Finding the biaxial strain in the (001) plane that gives Al2Ni3 (P4/mmm) a desired mean nearest-neighbour distance

We ask at which biaxial strain in the (001) plane the mean nearest-neighbour distance of Al2Ni3 (P4/mmm) reaches 2.459 Å, within 0.001 Å, and answer this with PBEsol calculations in the unnamed code. Runs are available at 0, +0.75, +1.5 and +2.25 % and at no other settings.

A first run at 0 % returns 2.451 Å. The value so far is too low. Since stretching a crystal usually moves its atoms apart, the next run moved to +0.75 %, which gave 2.455 Å. A straight line through the last two runs reaches the target at about +1.50 %. The nearest available setting is +1.5 %, which gives 2.459 Å. This is within the tolerance of the target value, so the search ends here after three runs.